### Sr2SnO4 (I4/mmm): adjusting biaxial strain in the (001) plane to reach a set strain normal to the plane

We looked for the biaxial strain in the (001) plane at which Sr2SnO4 (I4/mmm) has a strain normal to the plane of 0.51 %, to within 0.10 %, using PBE in Quantum ESPRESSO. Runs were only possible at -1.5, -0.75, +0.75 and +1.5 %.

Starting at -1.5 %, we obtained 1.00 %. Because a crystal that is stretched in a plane usually gets thinner across it and the last result was too high, the next setting followed directly: -0.75 %. Its run gave 0.49 %. This was within the tolerance, so the search ended after two runs. Interpolating between the runs put the exact value of 0.51 % at about -0.779 %.